For GaB2PN2 (I-4m2), the longitudinal speed of sound should reach 9.3 km/s, give or take 0.1 km/s. The setting varied is the biaxial strain in the (001) plane, and each run uses PBEsol in Quantum ESPRESSO 7.5. Runs are available only at the following settings: 0, +1.2, +2.4 and +3.6 %.

At 0 %, the starting point, the result is 10.0 km/s. A first run at the edge of the range gave too high a value. There is nothing further out to try, so the search moves inward to +1.2 %, which yields 9.8 km/s.

Drawing a straight line through the last two results puts the target near +4.2 %. The closest setting on offer is +3.6 %, and it gives 9.3 km/s. This result is close enough to the target of 9.3 km/s, and the search stops after three runs.

For reference, here are all the runs described above, in the order they were carried out.

| strain (%) | longitudinal speed of sound (km/s) |
|---|---|
| 0 | 10.0 |
| 1.2 | 9.8 |
| 3.6 | 9.3 |